Search over strain along [11-20] under uniaxial stress for the wanted uniaxial stress of Si5SnC6 (P3m1)

For Si5SnC6 (P3m1), we are looking for the strain along [11-20] under uniaxial stress that gives a uniaxial stress of −9.724 GPa within 0.900 GPa. Each run is a SevenNet-l3i5 calculation in SevenNet 0.13.0. Only -3, -1.5, +1.5 and +3 % are open to us as settings for the runs.

We started at −1.5 % and got −4.616 GPa. Our current value is too high, and more stretching needs more tensile stress. That tells us which side to search, so the next setting was −3 %, giving −9.245 GPa. At −3 % we get −9.245 GPa, close enough to −9.724 GPa, and the search ends after two runs.